Among crystals of space group P4mm, one crystal with the wanted density

One at a time, 14 crystals of space group P4mm are examined with PBEsol in SIESTA to find a crystal whose density comes to 11.871 g/cm³, within 0.300 g/cm³. For each candidate, the mean atomic mass is available in advance, as shown here.

```
candidate,mean atomic mass (u)
CoAg,83.4
NaSr2SiI,70.6
LiLaCu4Ge4,69.1
LiZnAl,33.1
InCuSn,99.0
SrTiO3,36.7
Mn2AlInCd2Cu2,75.4
ZnSn2Pb3S6,93.1
Re2MoSeO12,46.2
YSc4AlN6,31.6
Rb2Cu2TeSe,84.1
BaPd2SbP,100.6
TaAlRhRu,103.0
CoSbS3,55.4
```

Earlier results for crystals of space group P4mm show that those with a higher mean atomic mass mostly also have a higher density, and this guides the choice among the candidates.

For Rb2Cu2TeSe, the first crystal examined, the result is 5.398 g/cm³.

With the value below the target, TaAlRhRu is chosen for its higher mean atomic mass of 103.0 u. Its result is 11.847 g/cm³.

The result identifies this crystal as the one sought, which concludes the search.